The search covers 13 crystals that contain titanium and seeks a shear modulus of 61 GPa, within 4 GPa, using PET-OMAD-S in UPET for one candidate after another.

Earlier calculations provide the formation energy of every candidate. The table shows these values.

\begin{tabular}{lrr}
\hline
candidate & structure & formation energy (eV/atom) \\
\hline
TiVWSi6 & P2 & -0.5576 \\
Hf2TiB6 & R-3m & -1.0550 \\
HfTiC2 & Cm & -0.9195 \\
TiNbSi2Ge2 & F222 & -0.5625 \\
Ti2SiC & P2\_1/m & -0.8012 \\
TiVSi2Ge2 & F222 & -0.4770 \\
TiTa2W3 & P2/m & -0.0324 \\
ZrTi2Os3 & P-3m1 & -0.5717 \\
TiNb2Al9 & C2/m & -0.4146 \\
TiTaGe2 & R-3m & -0.3065 \\
Ti2Nb2MoN5 & Cm & -1.3230 \\
Hf3Ti4N7 & C2/m & -1.9322 \\
Zr3TiC4 & Pm-3m & -0.8670 \\
\hline
\end{tabular}

The search relies on a trend from earlier results for crystals that contain titanium: where the formation energy is higher, the shear modulus is mostly lower.

The first result, for HfTiC2, is 160 GPa. That is too high, so the next candidate has a higher formation energy: TiTa2W3, with a formation energy of -0.0324 eV/atom. It gives 54 GPa. A straight line through the last two results reaches the target at a formation energy near -0.0910 eV/atom. Nearest among those left is TiTaGe2 (-0.3065 eV/atom), with a result of 59 GPa. This crystal meets the target of 61 GPa, so no further candidate follows.